## Finding the pressure that gives Ge5PbC2 (P3m1) a chosen mean nearest-neighbour distance

For Ge5PbC2 (P3m1) we are looking for the pressure that gives a mean nearest-neighbour distance of 2.17 Å, with a tolerance of 0.01 Å. The calculations use PBEsol in GPAW 26.7.0. The list of possible settings is short: 0, 4, 8 and 16 GPa. Nothing outside that list can be run.

We begin at 8 GPa, which gives 2.19 Å.
Here the physics tells us where to go: pressure usually brings the atoms closer together. Our value is too high, so we step to 16 GPa and get 2.17 Å.
Close enough, so no further runs are needed.